We search 13 crystals of space group Cm for one with a minimum direct gap of 1.680 eV to within 0.080 eV. Candidates are calculated one after another using PBEsol in SIESTA 5.4.2.

Earlier calculations provide the mean nearest-neighbour distance for every candidate. These values are collected below.

| candidate | mean nearest-neighbour distance (Å) |
|---|---|
| Mn2CuAsSe4 | 2.44 |
| Nb2SnPb3O9 | 2.07 |
| CaZn3O4 | 1.99 |
| Si3Ge3SnC | 2.15 |
| Cs2IBrO6 | 2.05 |
| HfSn3O8 | 2.01 |
| Mg4Te2SeS | 2.58 |
| Na3TaNb2O9 | 2.04 |
| Mn2CuSbSe4 | 2.47 |
| TaNbO5 | 1.89 |
| Mn2CuBiSe4 | 2.48 |
| MgZn2Be2O5 | 1.77 |
| MgZnGe2O6 | 1.83 |

For crystals of space group Cm, earlier results indicate that the minimum direct gap is mostly smaller when the mean nearest-neighbour distance is larger. The search makes use of this.

We start with Si3Ge3SnC, which gives 0.272 eV.

With the result below the target, we continue with MgZn2Be2O5, whose mean nearest-neighbour distance is smaller at 1.77 Å. It gives 2.383 eV.

From the last two results, a linear estimate suggests a mean nearest-neighbour distance of about 1.90 Å. We therefore calculate TaNbO5, whose mean nearest-neighbour distance of 1.89 Å is the closest left, and obtain 2.699 eV.

With TaNbO5, the value moves away from the target rather than toward it, showing that the mean nearest-neighbour distance is not the only factor. The search goes on. With the result above the target, we continue with Nb2SnPb3O9, whose mean nearest-neighbour distance is larger at 2.07 Å. It gives 1.324 eV.

The last two results define a straight line that reaches the target at a mean nearest-neighbour distance of about 2.02 Å. The nearest candidate still available is HfSn3O8, with 2.01 Å, and its result is 1.685 eV.

With this result, the crystal sought has been found, after five runs in total.